Looking for a target density of states near the Fermi level among crystals that contain molybdenum

The question here is which of 12 crystals that contain molybdenum has a density of states near the Fermi level of 0.726 states/eV per atom, within 0.010 states/eV per atom. We calculate the density of states near the Fermi level for one candidate at a time with LDA in GPAW. The crystal structures had been relaxed with PBEsol before these calculations.

The table below gives the mean atomic mass of each candidate, which is known beforehand.

| candidate | structure | mean atomic mass (u) |
|---|---|---|
| MoC | P6_3mc | 54 |
| CoMoSi4 | R-3m | 45 |
| MoC | NiAs type | 54 |
| FeNiMo | P3m1 | 70 |
| W2Mo | I4/mmm | 155 |
| AlMoN2 | R-3m | 38 |
| Mo2S3O3 | C2/m | 42 |
| Nb3CrMoN5 | P3m1 | 50 |
| Cs2MoCl6 | Fm-3m | 64 |
| AgMo | Cmmm | 102 |
| Nb3Mo5 | C2/m | 95 |
| YMo4N5 | P4/mmm | 54 |

For crystals that contain molybdenum, earlier results suggest that the mean atomic mass and the density of states near the Fermi level tend to rise together: a higher mean atomic mass mostly means a higher density of states near the Fermi level. That guides which candidate to try.

Starting with FeNiMo, we get 1.281 states/eV per atom.

That is too high. The next candidate, AlMoN2, has a lower mean atomic mass (38 u) and gives 0.289 states/eV per atom.

That is too low. The next candidate, Cs2MoCl6, has a higher mean atomic mass (64 u) and gives 0.724 states/eV per atom.

This is close enough to the target of 0.726 states/eV per atom, so the search ends with this crystal after three runs.